### Which of the crystals that contain iridium has the net spin moment per atom we are after?

In this example we search 12 crystals that contain iridium for one with a net spin moment per atom of 0.689 μB, within 0.050 μB. Each candidate's net spin moment per atom is calculated in turn with PBEsol in FLEUR MaX-R8.1.

From earlier calculations we already know the density of states near the Fermi level of each candidate:

```
candidate    structure  DOS within 0.2 eV of the Fermi level (states/eV per atom)
Co5Ir             C2/m                                                        1.4
FeNiIr2          P-6m2                                                        1.1
Co2NiPt4Ir      P4/mmm                                                        1.6
Co7Ir             Fmmm                                                        1.4
Co2RhIr           R-3m                                                        1.4
AlCoCuIr         F-43m                                                        1.0
MnCoNi5Ir         Pmmm                                                        1.3
Co3Ni2IrRu2       Pmmm                                                        1.2
VCo2Ir2Ge        P-6m2                                                        0.9
Co2NiIr           P3m1                                                        1.3
CoIrMo2           P3m1                                                        1.0
Ti4FeCuIr2        R-3m                                                        0.8
```

Among crystals that contain iridium, a higher density of states near the Fermi level has mostly gone with a larger net spin moment per atom in earlier results, and this helps us decide what to try next. The search starts with FeNiIr2, for which we obtain 0.305 μB. We are below the target, so we go to MnCoNi5Ir, whose density of states near the Fermi level is higher at 1.3 states/eV per atom. This gives 1.018 μB. Using a linear estimate from the last two results, the target should lie at a density of states near the Fermi level of about 1.2 states/eV per atom. The nearest candidate left is Co3Ni2IrRu2, at 1.2 states/eV per atom, which gives 0.697 μB. This is within the tolerance, so this crystal is the one we were looking for.